This search uses PBE in Quantum ESPRESSO 7.5 to calculate the band gap of 14 crystals of space group C2, one at a time, until one comes to 0.95 eV within 0.20 eV.

The table below shows each candidate's formation energy, as found in earlier calculations.

```
candidate     formation energy (eV/atom)
Ba2Zn3PbO6                       -1.7211
ZrSiGe2O8                        -2.2727
Al7As4P3                         -0.5488
Sn3Se2O4                         -0.9034
TiVSi3Ge                         -0.4251
Ga4N3F3                          -1.0566
Cs2BiSbO4                        -1.4057
Si3SnO8                          -2.4128
Si4GeSnO12                       -2.3269
K2Hg3Ge2Se8                      -0.5087
Na4SiCO6                         -1.8919
VCo3NiMo                         -0.0234
MgScHfIn5O12                     -2.0535
LaYSi2O7                         -3.1896
```

Among crystals of space group C2, a higher formation energy has mostly gone with a smaller band gap in earlier results. That is used here to pick candidates.

The first candidate is VCo3NiMo, with a band gap of 0.00 eV. That is too low, so a crystal with a lower formation energy is next: K2Hg3Ge2Se8, whose formation energy is -0.5087 eV/atom. It gives 1.01 eV. That is a match, which ends the search after two runs.